# Finding the biaxial strain in the (0001) plane at which ScInN2 (R-3m) reaches a target mean nearest-neighbour distance

Goal: find the biaxial strain in the (0001) plane that gives ScInN2 (R-3m) a mean nearest-neighbour distance of 2.2755 Å, to within 0.0030 Å. Method: PBEsol in VASP. Only -2.4, -1.2, 0, +1.2 and +2.4 % can be used as settings.

Starting at 0 % gives 2.2637 Å. So far the value is too low. Physics helps here: stretching a crystal usually moves its atoms apart. The next run therefore uses +2.4 % and gives 2.2913 Å. The linear estimate from the last two runs is about +1.0 %. We take +1.2 %, the closest available setting. The result is 2.2774 Å. Close enough. The search stops after three runs.